**Finding a wanted electron affinity among sheets that contain iodine**

The task is to find, among 13 sheets that contain iodine, one with an electron affinity of 3.99 eV, to within 0.07 eV. Each candidate needs its own PBE+D3(BJ) calculation in VASP.

We start from known values. The next table gives the band gap of each candidate from earlier work.

| candidate | form | band gap (eV) |
|---|---|---|
| TeI | 2 layers | 0.7 |
| Li4I2O | 3 layers | 4.3 |
| HfIN | 2 layers | 1.0 |
| AlCuI4 | 3 layers | 0.5 |
| Cd2AsI | single layer | 0.3 |
| NaGeI3 | single layer | 2.8 |
| SbAsI6 | single layer | 2.0 |
| CuAgI2 | single layer | 1.8 |
| SnPb3I8 | single layer | 2.2 |
| SnPbI4 | 3 layers | 2.0 |
| NbI2O | 2 layers | 0.8 |
| CaMg2I6 | 2 layers | 3.6 |
| MgHgI4 | single layer | 1.9 |

Past results for sheets that contain iodine guide the search. In these crystals a larger band gap mostly means a smaller electron affinity.

For CuAgI2, the first candidate, you obtain 3.24 eV. Too low, so you choose NbI2O, whose band gap is smaller at 0.8 eV. The calculation gives 4.45 eV. From a linear estimate, the target sits at a band gap of about 1.2 eV. HfIN, with 1.0 eV, is the nearest candidate left and gives 4.01 eV. The value is close enough to 3.99 eV, so this crystal is the answer.